### Tuning the band gap of ZnGaTlO4 (R3m) through the share of Ga replaced by Al

Using WC in SIESTA 5.4.2, we seek the share of Ga replaced by Al for which the band gap of ZnGaTlO4 (R3m) comes to 0.83 eV, allowing a tolerance of 0.03 eV. The calculations start from structures that had already been relaxed with PBE. Only the settings 0, 33.3, 66.7 and 100 % were available for the calculations, and any answer must be drawn from them.

The first run, at 66.7 %, gives 0.63 eV. The value is too low. Because one run cannot indicate the direction, a second one at 100 % is needed, and it gives 0.81 eV. The value is therefore acceptable, and the search concludes after two runs in total.